Finding the strain along [001] under uniaxial stress that gives Ba2SrTi3O9 (Pm) a target volume per atom

The task is to find the strain along [001] under uniaxial stress at which Ba2SrTi3O9 (Pm) has a volume per atom of 12.451 Å³, to within 0.010 Å³. The volume per atom is calculated with PBEsol in the unnamed plane-wave code. Runs are possible at -2.4, -1.2, 0, +1.2 and +2.4 % and at no other setting.

At 0 %, the first calculation gives 12.379 Å³. The value so far is too low. Since stretching a crystal usually gives it more volume, the next setting to try is +2.4 %, which gives 12.486 Å³. The linear estimate from the last two runs is about +1.6 %. The closest setting we can use is +1.2 %, and there the result is 12.427 Å³. The search ends without a match. The results for +1.2 % and +2.4 %, which sit next to each other among the available settings, lie on either side of 12.451 Å³, and neither is within the tolerance. The best of them is +1.2 % with 12.427 Å³. A straight line between them meets the target near +1.7 %.